The task here is to find the share of Sb replaced by P at which ZnSnSb2 (I-42d) has a density of 5.420 g/cm³, allowing 0.050 g/cm³ either way. The calculations use MACE-MPA-0+D3(BJ) in MACE. The settings at which I am able to carry out runs are 0, 25, 50, 87.5 and 100 %.

My first run is at 0 %. The result is 5.745 g/cm³. Since I began at an extreme setting and the value was too high, every remaining candidate lies on one side of it. I therefore move to 50 % and obtain 5.329 g/cm³. Since the results at 0 % and 50 % fall on either side of the target, I go to 25 %, between the two, and obtain 5.562 g/cm³. The search ends without a match. 25 % and 50 % are neighbouring settings whose results bracket 5.420 g/cm³, yet both miss the tolerance. I report 50 % as the closest, at 5.329 g/cm³, and a linear interpolation puts the target near 40 %.